Screening crystals that contain phosphorus by maximum zone-centre phonon frequency without LO shift

Among 9 crystals that contain phosphorus, we look for one with a maximum zone-centre phonon frequency without LO shift of 457.75 cm⁻¹, to within 10.00 cm⁻¹. Candidates are calculated one after another with LDA in CP2K.

The mean nearest-neighbour distance of every candidate is already known from earlier calculations. The table lists these values.

```
candidate   structure  mean nearest-neighbour distance (Å)
Ga4Sb2AsP         I-4                                 2.43
Al3P2N           P3m1                                 2.11
Al4As3P          Amm2                                 2.40
Al4SbAs2P        P3m1                                 2.44
Al2Sb2AsP3       P3m1                                 2.46
Al2PN           P-6m2                                 2.09
AlSbPN            R3m                                 2.12
Cd2PI            P3m1                                 2.58
Al2GaInP4       P-4m2                                 2.37
```

Earlier results hold a useful trend for crystals that contain phosphorus. Their maximum zone-centre phonon frequencies without LO shift mostly fall as their mean nearest-neighbour distances rise, so a larger mean nearest-neighbour distance points to a lower maximum zone-centre phonon frequency without LO shift, and this guides the choice.

1. The first candidate is Al4SbAs2P, with a maximum zone-centre phonon frequency without LO shift of 426.79 cm⁻¹.
2. The result is too low. With a smaller mean nearest-neighbour distance of 2.43 Å, Ga4Sb2AsP is next and gives 349.82 cm⁻¹.
3. The result for Ga4Sb2AsP moved away from the target, against the rule of thumb. So the mean nearest-neighbour distance is not all that counts, and the search goes on. Being too low, the result pointed to a smaller mean nearest-neighbour distance. Al2GaInP4 (2.37 Å) was calculated next and gave 460.28 cm⁻¹.

Its value matches the target of 457.75 cm⁻¹ within the tolerance, so this is the crystal we were looking for.